Which of 12 crystals of space group R3m that contain germanium has a minimum direct gap of 0.47 eV, within 0.09 eV? The candidates are calculated one by one with PBEsol in GPAW. For each candidate, the volume per atom has been obtained in earlier calculations. These values are as follows.

\begin{tabular}{lr}
\hline
candidate & volume per atom (Å³) \\
\hline
MgTiAu2Ge2 & 18.86 \\
SiGe & 21.44 \\
Cs2GeI3Cl3 & 36.73 \\
ZrHfGe2O6 & 14.04 \\
GePbSeS & 23.54 \\
Si2GeN4 & 8.90 \\
Ge2SiN4 & 9.45 \\
Si3Ge7 & 22.04 \\
ZrGe2N4 & 11.30 \\
Si6GeSn & 21.96 \\
HfGe2N4 & 11.24 \\
Si7Ge3 & 20.91 \\
\hline
\end{tabular}

In earlier results for crystals of space group R3m that contain germanium, the volume per atom and the minimum direct gap mostly move in opposite directions: a larger volume per atom goes with a smaller minimum direct gap. This is used to select candidates. The first candidate is Si3Ge7, whose minimum direct gap comes out as 0.32 eV. Since the value is too low, a candidate with a smaller volume per atom follows, namely Si7Ge3 with 20.91 Å³. The calculation gives 0.92 eV. The result lies above the target. Moving to a larger volume per atom, the next candidate is Si6GeSn, at 21.96 Å³, and it gives 0.20 eV. The result lies below the target. Moving to a smaller volume per atom, the next candidate is SiGe, at 21.44 Å³, and it gives 0.42 eV. This crystal is therefore the one sought, and the search ends.